Which strain along [111] under uniaxial stress gives SrGe2PbO6 (Fm-3m) a transverse strain of 0.330 % within 0.030 %? Calculations with SevenNet-0 in SevenNet answer this. Calculations are available only at -1.5, -0.75, +0.75 and +1.5 %.

The first run, at +0.75 %, gives -0.144 %. The value so far is too low. Since a crystal that is stretched in one direction usually shrinks across it, the next run uses -0.75 %, which gives 0.153 %. The last two runs, joined by a straight line, point to about -1.64 %. At -1.5 %, the nearest setting available, the result is 0.313 %. With the result this close to 0.330 %, within the tolerance, no further runs are needed. The search took three runs.